# Locating a prescribed Young's modulus among crystals of space group Pc that contain nitrogen

We seek, among 10 crystals of space group Pc that contain nitrogen, one whose Young's modulus is 109.64 GPa within 5.00 GPa, calculating the Young's modulus of one candidate at a time with PET-MAD-S 1.6 in UPET 0.3.1. For each candidate, the formation energy is already available from earlier calculations:

```
candidate,formation energy (eV/atom)
Mg2SiSnN4,-0.9049
Zn2SiGeN4,-0.6847
Nb2AsN,-0.6404
Mg2GeSnN4,-0.6412
Zn2GeSnN4,-0.2517
AlGaAsN,-0.4348
Mg2SiGeN4,-1.0788
AlGaPN,-0.5632
TaNbN2,-1.3344
Ta2PN2Cl,-0.9181
```

The choice is guided by earlier results for crystals of space group Pc that contain nitrogen, in which those with a higher formation energy mostly have a lower Young's modulus.

Starting with AlGaPN, the Young's modulus comes out as 162.19 GPa. The result exceeds the target. Next: AlGaAsN, whose formation energy is higher (-0.4348 eV/atom). Result: 112.93 GPa. The result matches the target 109.64 GPa, so this is the crystal looked for. The search stops after two runs.